This search looked for the biaxial strain in the (0001) plane at which Al2Ga3InN6 (R3) had an in-plane stress of -9.132 GPa, within 1.000 GPa. All runs used PBEsol in VASP. The available settings were -3, -1.5, +1.5 and +3 %, and no runs were made at other values.

We started at -3 %, which gave -13.332 GPa. The result was too low, and it is known that more stretching needs more tensile stress. The search therefore moved to -1.5 %, which gave -6.337 GPa. Both -3 % and -1.5 % were run, and their results bracketed -9.132 GPa without either falling inside the tolerance. The nearer one was -1.5 %, which gave -6.337 GPa. Joining the two results by a straight line suggested that the target would be met at about -2.1 %.